For SrTiMnSe4 (Imma), the task is to tune the biaxial strain in the (001) plane until the mean nearest-neighbour distance is 2.5788 Å, within 0.0020 Å. Each setting is calculated with PBEsol in VASP 6.6.1. We can run the calculation at -3, -1.5, 0, +1.5 and +3 %, but not at settings between these values.

A first run at 0 % yields 2.5564 Å. Our current value was too low. Physics helps here: stretching a crystal usually moves its atoms apart. That fixes the side of the next setting, +3 %, and the run there gave 2.5790 Å. The value is within the tolerance, and we stopped the search at this point, after two runs in total. If we interpolate between the runs, the setting for exactly 2.5788 Å comes out near +2.97 %.